# Matching a chosen minimum direct gap within crystals of space group Pnma that contain hydrogen

Which of 8 crystals of space group Pnma that contain hydrogen has a minimum direct gap of 3.4 eV, to within 0.2 eV? The minimum direct gap is calculated with PBE in GPAW, one candidate at a time. Before these calculations, each structure was relaxed using PBEsol. Each candidate's mean atomic mass is known beforehand. The values are as follows.

```
candidate  mean atomic mass (u)
BaH2                       46.4
CaH2                       14.0
PbH2                       69.7
Li2HClO                    13.3
YHO2                       30.5
MgH2                        8.8
SrH2                       29.9
Cu2HIO                     54.2
```

Among crystals of space group Pnma that contain hydrogen, a higher mean atomic mass has mostly gone with a smaller minimum direct gap in earlier results. The search uses this as a guide, within crystals of space group Pnma that contain hydrogen.

The search starts with SrH2, whose minimum direct gap comes out at 3.9 eV.

Above the target, so the search moves to a higher mean atomic mass. YHO2, with 30.5 u, gives 5.1 eV.

For YHO2, the result moved away from the target rather than towards it. Mean atomic mass is therefore not the whole story. The search continues. Since the value is too high, Cu2HIO is chosen for its higher mean atomic mass of 54.2 u. Its result is 0.4 eV.

On a linear estimate the target needs a mean atomic mass of about 39.1 u. Among the remaining candidates, BaH2 is closest at 46.4 u. Its result is 3.4 eV.

This is the crystal that was looked for, so the search ends here.